The 8 crystals of space group R3m considered here are calculated one at a time with PBE0 in VASP 6.6.1, until one gives a minimum direct gap of 3.49 eV within 0.10 eV. Structural relaxation had been carried out earlier with PBE. The following table gives the known mean atomic mass of every candidate.

\begin{tabular}{lr}
\hline
candidate & mean atomic mass (u) \\
\hline
Zn4HgS5 & 62.2 \\
AlGa2InSb4 & 96.0 \\
ZrTiPb2O6 & 64.9 \\
Ge2SiN4 & 32.8 \\
Si3Ge7 & 59.3 \\
ZnHgTeS & 106.4 \\
Hg5Te3Se2 & 154.4 \\
LiCuBrCl & 46.5 \\
\hline
\end{tabular}

In earlier results for crystals of space group R3m, those with a higher mean atomic mass have mostly shown a smaller minimum direct gap. The search makes use of this. The search begins with Ge2SiN4, which gives 3.87 eV. With the result above the target, LiCuBrCl follows, having a mean atomic mass of 46.5 u, which is higher. Its result is 3.78 eV. A linear estimate from the last two results places the target near a mean atomic mass of 90.6 u. The closest remaining candidate is AlGa2InSb4, at 96.0 u, which yields 0.77 eV. Drawing a straight line through the two latest results gives a mean atomic mass of roughly 51.3 u. Si3Ge7, with 59.3 u, is nearest among those remaining and returns 1.64 eV. The search ended without a match. On the results so far and the rule that guided the search, the wanted crystal should have a mean atomic mass between 46.5 u and 59.3 u, but none of the untried candidates falls within that range. The closest result was that of LiCuBrCl, at 3.78 eV.